Which of 11 films that contain arsenic has an electron affinity of 5.08 eV within 0.03 eV? To answer this, candidates were calculated one after another using LDA as implemented in VASP. Structural relaxation had been carried out with r2SCAN before the present calculations.

The band gap of each candidate, as known from earlier calculations, is listed in the table below.

| candidate | crystal structure | film | band gap (eV) |
|---|---|---|---|
| Ga3As2P(100) | I-4m2 | 6.0 Å | 0.21 |
| CdGeAs2(110) | I-42d | 6.3 Å | 0.48 |
| Al2GaAs3(11-20) | P3m1 | 8.0 Å | 1.07 |
| AlGaSbAs(11-20) | P3m1 | 8.4 Å | 1.02 |
| In3AsP2(010) | Imm2 | 18.9 Å | 0.52 |
| YAsO4(110) | I4_1/amd | 10.0 Å | 3.51 |
| Al2Ga3Sb4As(100) | Imm2 | 8.6 Å | 0.44 |
| Al4GaAsP4(11-20) | R3m | 3.9 Å | 2.08 |
| Al2GaIn2As5(11-20) | R3m | 8.3 Å | 1.11 |
| Al4SbAsP2(11-20) | R3m | 8.1 Å | 0.92 |
| Al3InBAs5(11-20) | R3m | 7.9 Å | 0.94 |

Among films that contain arsenic, a larger band gap has in earlier results mostly gone with a smaller electron affinity. The selection of candidates was guided accordingly.

Starting with AlGaSbAs(11-20), the calculated electron affinity is 4.22 eV.

Since the result is too low, a candidate with a smaller band gap was selected, namely Ga3As2P(100) (0.21 eV), which gives 5.10 eV.

The search thus ends with this crystal, whose value agrees with the target of 5.08 eV within the tolerance.